This section seeks, among 15 crystals of space group I4/mmm that contain gold, a crystal whose formation energy equals -0.435 eV/atom to within 0.030 eV/atom, with each candidate calculated in turn using PBE as implemented in Quantum ESPRESSO.

The volume per atom of each candidate, known from earlier calculations, is listed in the following table.

| candidate | volume per atom (Å³) |
|---|---|
| TiAu3 | 17.331 |
| YAl8Au4 | 17.792 |
| Li3AuCl4 | 19.251 |
| Zr2Au | 21.283 |
| Fe2Au3 | 15.759 |
| Au2Pd | 17.011 |
| Au5Pd3 | 16.871 |
| BaAu2Se2 | 24.931 |
| LiAu2Sb2 | 25.696 |
| AuPdSn | 19.517 |
| Mn2Au | 15.369 |
| Hf2Au | 20.642 |
| CuAuSn | 18.740 |
| AgAuSn | 20.833 |
| LiAu2P2 | 18.506 |

Earlier results for crystals of space group I4/mmm that contain gold show that those with a larger volume per atom mostly have a lower formation energy, and this trend guides the choice of candidates. The search opens with LiAu2P2, for which the formation energy comes to -0.122 eV/atom. Since this is too high, a crystal with a larger volume per atom is taken next: Zr2Au, with a volume per atom of 21.283 Å³, which gives -0.431 eV/atom. This crystal is therefore the one that was sought, and the search ends here.